### Determination of the isotropic strain at which Mg3Sb2 (P-3m1) attains a prescribed band gap

The task is to find the isotropic strain at which the band gap of Mg3Sb2 (P-3m1) reaches 0.09 eV, within 0.01 eV. This is answered by calculations with PBE in the unnamed code. The settings for which runs can be made are limited to 0, +0.65, +2.12 and +5.68 %. Values between or beyond these cannot be calculated.

A first run is made at +5.68 %. It gives 0.00 eV. The first run, at the extreme setting, gave a value that was too low, which leaves only one direction open. The run at +0.65 % comes next and yields 0.13 eV. A linear estimate from the last two results places the target at about +2.20 %. The closest setting available, +2.12 %, gives 0.09 eV. This result is acceptable within the tolerance, which ends the search.

The runs described above are listed in the table below, in the order in which they were carried out.

| strain (%) | band gap (eV) |
|---|---|
| 5.68 | 0.00 |
| 0.65 | 0.13 |
| 2.12 | 0.09 |